Calculations with CP2K 2026.2 at the PBE level were used to find the share of Ge replaced by Si for which the lattice parameter a of Ge (diamond) lies within 0.02 Å of 5.78 Å. Only a fixed set of settings could be run, namely 0, 12.5, 50, 75 and 100 %.

The starting point was 50 %, where the value came out as 5.61 Å. As the result was below the target and its direction of change was not yet known, I tried 12.5 % next and obtained 5.74 Å. According to a linear estimate, the target lies at about 1 %. The run at 0 %, as close to this as the settings allow, gave 5.78 Å. This falls within the tolerance, and the search was complete.